We want to find the strain along [001] under uniaxial stress at which Ti3Sb (Pm-3n) has a volume per atom of 17.764 Å³, within 0.007 Å³. To find it, we use calculations with SevenNet-0, carried out in SevenNet. Calculations are available only at the following settings: -2.4, -1.6, -0.8 and 0 %.

Our starting point is −2.4 %, which gives 17.673 Å³. The value so far is too low. Since stretching a crystal usually gives it more volume, the next setting should lie on the side this indicates, so we try −0.8 %. It gives 17.766 Å³. This lies close enough to the target, and we stop here. For exactly 17.764 Å³, interpolation between the runs gives about −0.834 %.